# Search over biaxial strain in the (001) plane for a target volume per atom of BiSbS3 (C2)

The aim was to find the biaxial strain in the (001) plane at which the volume per atom of BiSbS3 (C2) reached 24.766 Å³, within 0.070 Å³. Each run was a PBEsol calculation in VASP. Only 0, +1, +2 and +3 % were available as settings for the runs.

At 0 %, the first result was 24.357 Å³. At this point the result was too low. It is known that stretching a crystal usually gives it more volume, so the search moved to +2 %. This gave 25.216 Å³.

From the last two runs, a linear estimate placed the target near +1.0 %. The closest setting that could be used was +1 %, where the value was 24.779 Å³. This met the target within the tolerance. In all, three runs were made.